The question is which of 10 magnesium-doped crystals that contain manganese has a change in volume per atom of 1.47 %, within 0.20 %. The change in volume per atom is calculated for one candidate at a time with PBEsol in the unnamed plane-wave code. For each candidate, the distance to the site's neighbours is known from previous calculations and is shown below.

```
candidate   crystal structure                      defect  mean distance to neighbours (Å)
Hf2Mn                   Fd-3m  Mg-doped, cell of 24 atoms                            2.922
MnPt7                   Fm-3m  Mg-doped, cell of 32 atoms                            2.776
Mn2Al                  I4/mmm  Mg-doped, cell of 27 atoms                            2.502
Mn3AgN                  P-4m2  Mg-doped, cell of 30 atoms                            2.014
MnCuO2                   C2/m  Mg-doped, cell of 36 atoms                            2.037
MnAl2FeRh4             P4/mmm  Mg-doped, cell of 32 atoms                            2.617
TaMn2                P6_3/mmc  Mg-doped, cell of 36 atoms                            2.497
MnNiF6                    R-3  Mg-doped, cell of 32 atoms                            1.980
MnCrAs                 P4/nmm  Mg-doped, cell of 24 atoms                            2.686
MnB2                   P6/mmm  Mg-doped, cell of 24 atoms                            2.289
```

Earlier results for magnesium-doped crystals that contain manganese show that those with a larger distance to the site's neighbours mostly have a larger change in volume per atom, which helps guide the choice of the next candidate.

1. First up is Mg-doped MnCuO2, with a result of -1.66 %.
2. Being too low, this calls for a candidate with a distance to the site's neighbours that is larger. Mg-doped MnCrAs, at 2.686 Å, gives 3.11 %.
3. The last two results, joined by a straight line, suggest a distance to the site's neighbours of about 2.463 Å. That makes Mg-doped TaMn2 the next choice, with 2.497 Å, and it returns 1.41 %.

Since this meets the target value 1.47 %, the search is finished.